Target strain normal to the plane of Al8Cu3Pt (C222) and the corresponding biaxial strain in the (001) plane

We require the biaxial strain in the (001) plane that brings the strain normal to the plane of Al8Cu3Pt (C222) to -0.816 % (tolerance 0.100 %). Runs were made with VASP at the PBEsol level. The settings that can be calculated are -1.5, -0.75, +0.75 and +1.5 %. Values in between cannot be run.

At -1.5 % the result is 1.188 %. The result stands too high, and a crystal that is stretched in a plane usually gets thinner across it. On that basis -0.75 % is chosen next and gives 0.623 %. On a linear estimate the target lies at roughly +1.16 %, so the next run was at +1.5 %. It gives -1.527 %. Drawing a straight line through the two most recent results puts the target near +0.76 %. At +0.75 %, the closest available setting, the result is -0.750 %. The result is within tolerance of the target of -0.816 %, and the search closes here.